## Search among crystals that contain hafnium for a given minimum direct gap

Target: a minimum direct gap of 1.9 eV, within 0.1 eV. Candidates: 14 crystals that contain hafnium. Method: vdW-DF in SIESTA 5.4.2, one candidate at a time. For each candidate, the formation energy is known from earlier calculations. The table shows these values.

```
candidate            formation energy (eV/atom)
Hf2SnPbO6 (Amm2)                          -2.82
Zr3HfS8 (P-4m2)                           -1.59
HfS2 (Pca2_1)                             -1.68
CaHf2SnO6 (Amm2)                          -3.21
Hf2CN4 (P-3m1)                            -1.35
SrHf2SnO6 (Amm2)                          -3.26
HfSiO4 (Cmmm)                             -3.15
Zr2HfTiO8 (Amm2)                          -3.52
Zr3HfO8 (P-4m2)                           -3.66
HfWO5 (I4mm)                              -2.77
Ba2SrHfTi2O9 (Cmmm)                       -3.51
Zr2HfTiSe8 (Amm2)                         -1.26
SrHfO3 (I4/mcm)                           -3.69
HfWO5 (Cc)                                -2.89
```

Among crystals that contain hafnium, a higher formation energy mostly goes with a smaller minimum direct gap. Earlier results show this, and the search uses it.

Candidate 1 is HfS2, with a result of 1.5 eV. Below the target, so we move to a lower formation energy. HfWO5 (I4mm) has -2.77 eV/atom and gives 1.5 eV. This is too low. So a crystal with a lower formation energy is next: HfSiO4, with -3.15 eV/atom. It gives 1.9 eV. This is the crystal the search looked for.